Using WC in Quantum ESPRESSO 7.5, we calculate the minimum direct gap of 8 crystals that contain bismuth one at a time until one reaches 0.34 eV, within 0.05 eV.

Earlier calculations give the mean nearest-neighbour distance of each candidate, as listed in the following table.

```
candidate     structure  mean nearest-neighbour distance (Å)
CsK2Bi          Heusler                                3.772
TiCoBi     half-Heusler                                2.579
K3Bi              Fm-3m                                3.688
HfCoBi     half-Heusler                                2.656
CaMg2Bi2          P-3m1                                2.988
Bi2SeO2          I4/mmm                                2.506
Sr3BiN            Pm-3m                                2.802
ZrCoBi     half-Heusler                                2.662
```

For crystals that contain bismuth, earlier results indicate that the minimum direct gap is mostly smaller where the mean nearest-neighbour distance is larger. This relation helps in choosing which candidate to try. For TiCoBi, the first candidate, the calculated minimum direct gap is 1.64 eV. This is too high, so a crystal with a larger mean nearest-neighbour distance is chosen next: K3Bi, with a mean nearest-neighbour distance of 3.688 Å. It gives 0.32 eV. Since this result falls within the tolerance, this is the crystal that was sought, found after two runs.